### Determination of the pressure at which Pd (fcc) attains a target Drude plasma energy

The question addressed was at which pressure the Drude plasma energy of Pd (fcc) attains 7.74 eV, within 0.01 eV. It was answered by AM05 calculations performed with Quantum ESPRESSO. Runs are available at 0, 2, 4, 6 and 8 GPa only.

The first run, at 0 GPa, gave 7.45 eV. A value below the target was obtained in the first run, which used a setting at one end of the range. The search is therefore continued on the one remaining side, with 2 GPa. The result is 7.52 eV. A linear estimate from the two most recent runs gives about 8.3 GPa. Since 8 GPa is the nearest available setting, it was used. The result was 7.74 eV. This lies within the tolerance, and the search is ended.